Problem: at which biaxial strain in the plane normal to [001] does the volume per atom of WSi2 (I4/mmm) reach 13.35 Å³, to within 0.10 Å³? We answer this with PBE calculations in the unnamed code. Keep in mind that calculations are available only at -4.54, -4.47, -3.8, -1.64, 0, +0.51, +0.53 and +4.36 %, so the answer has to be one of these settings.

At 0 %, the first calculation yields 13.68 Å³. So far the result is too high. Recall that stretching a crystal usually gives it more volume. Following that, we try -3.8 % next and obtain 12.87 Å³.

A linear estimate from the last two points puts the target near -1.548 %. We take the closest setting, -1.64 %, and obtain 13.32 Å³. That is within the tolerance, which ends the search after three runs.